Target: a mean nearest-neighbour distance of 2.1229 Å for Gd2CuO4 (I4/mmm), with a tolerance of 0.0040 Å. The setting to vary is the biaxial strain in the (001) plane, and the calculations use PBE in VASP. Only the settings -3, -1.5, 0, +1.5 and +3 % are available, so the search is limited to these values.

Run one is at 0 %. It gives 2.1459 Å. The value so far is too high. Since stretching a crystal usually moves its atoms apart, we move to -3 %, which gives 2.1035 Å.

Following a straight line through the two latest results, the target should lie near -1.6 %. The run at -1.5 %, the nearest setting, gives 2.1245 Å. That is within the tolerance, and the search ends after three runs.